**Finding the pressure at which Si4GeSnC4 (P3m1) reaches a set mean nearest-neighbour distance**

Aim of these runs: find the pressure at which the mean nearest-neighbour distance of Si4GeSnC4 (P3m1) comes to 1.9790 Å within 0.0010 Å. Method: rev-vdW-DF2, program: VASP 6.6.1. Runs are possible at 0, 2, 4 and 6 GPa only, so I have to work with those points.

At 0 GPa the first run gives 1.9860 Å. Pressure usually brings the atoms closer together. With the current value too high, that points me to 4 GPa, and the run there gives 1.9708 Å. A straight line through the last two runs reaches the target at about 1.8 GPa. The nearest available setting is 2 GPa, which gives 1.9789 Å. The result matches the target of 1.9790 Å closely enough, so I end the search.